The exercise asked at which share of Al replaced by Ga the formation energy of Al4SbAs3 (P-43m) reached −0.4404 eV/atom, within 0.0070 eV/atom. Calculations with r2SCAN in GPAW were used to answer it. Runs could be carried out only at 0, 25, 50, 75 and 100 %, so the search was restricted to these settings.

At 0 %, the first calculation gave −0.5160 eV/atom.

With the first run at the end of the available range and its result too low, every remaining candidate lay on one side. We took 25 % next and obtained −0.4789 eV/atom.

Drawing a straight line through the last two results, we estimated the target at about 51 %. We ran at 50 %, the nearest available setting, and obtained −0.4432 eV/atom.

With the result inside the tolerance around the target of −0.4404 eV/atom, the search finished after three runs.